**Matching a wanted minimum direct gap across crystals of three elements**

Sought among 11 crystals of three elements: a minimum direct gap of 0.94 eV, within 0.10 eV. Candidates are calculated one at a time with revPBE in FLEUR MaX-R8.1. Crystal structures relaxed with LDA before these calculations.

Candidates and their known mean atomic mass:

| candidate | structure | mean atomic mass (u) |
|---|---|---|
| AlB2N3 | P6_3mc | 15.10 |
| PbTiO3 | P4mm | 60.61 |
| HfTiO4 | I4_1/a | 48.39 |
| Al2SbAs | Pmn2_1 | 62.66 |
| ScInN2 | P4/mmm | 46.95 |
| Mg2CdO3 | P-3m1 | 34.84 |
| Mg3ZnSe4 | P4/mmm | 56.77 |
| Mg3ZnO4 | P4/mmm | 25.29 |
| Zn2SeS | P3m1 | 60.45 |
| Al2AsP | Pmn2_1 | 39.96 |
| HfTiO4 | P2_1/c | 48.39 |

Earlier results for crystals of three elements show that a higher mean atomic mass mostly goes with a smaller minimum direct gap. This guides the choice of candidates.

1. The first candidate, HfTiO4 (P2_1/c), gives 2.31 eV.
2. The result is too high, which points to a higher mean atomic mass. The next candidate is therefore Al2SbAs, with a mean atomic mass of 62.66 u, and it gives 0.93 eV.

Match found after two runs: this crystal meets 0.94 eV within tolerance.